# Screening films with (010) faces by electron affinity

Here I try to find, out of 13 films with (010) faces, one whose electron affinity is 4.207 eV within 0.050 eV. Each candidate is calculated separately with PBE in GPAW 26.7.0.

For each candidate, the band gap is available from earlier calculations:

```
candidate         crystal structure                     film  band gap (eV)
Ga4Se5S(010)                      –   12 Å, S at the surface          1.295
Al2AsP(010)                      Cm                   11.9 Å          1.139
Pb5TeS4(010)                   C2/m                    4.3 Å          1.587
Si3Ge5C2(010)                    Cm                    3.7 Å          0.691
Ga5InAs6(010)                    Cm                   12.4 Å          0.796
BaF2(010)                      Pnma                    8.2 Å          5.814
ZrHf3O8(010)                   Cmmm                    6.9 Å          3.789
AlGa3Bi2As2(010)                 Cm                   10.8 Å          0.444
Al6SbAs4P(010)                   Cm                   18.4 Å          0.838
AlGaSbAs(010)                    Cm                    8.4 Å          1.065
Cu2GeS3(010)                     Cc                   17.0 Å          0.296
As2Te2S(010)                   C2/m                    3.9 Å          0.978
InI(010)                          –  12 Å, In at the surface          1.409
```

Earlier results for films with (010) faces show that those with a larger band gap mostly have a smaller electron affinity. I used this to choose among the candidates.

My first calculation is for Al6SbAs4P(010) and gives 4.336 eV. That is too high, so I take a crystal with a larger band gap next: AlGaSbAs(010), with 1.065 eV. It gives 3.743 eV. That is too low, so I take a crystal with a smaller band gap next: As2Te2S(010), with 0.978 eV. It gives 4.185 eV. This crystal meets the target of 4.207 eV, which ends the search.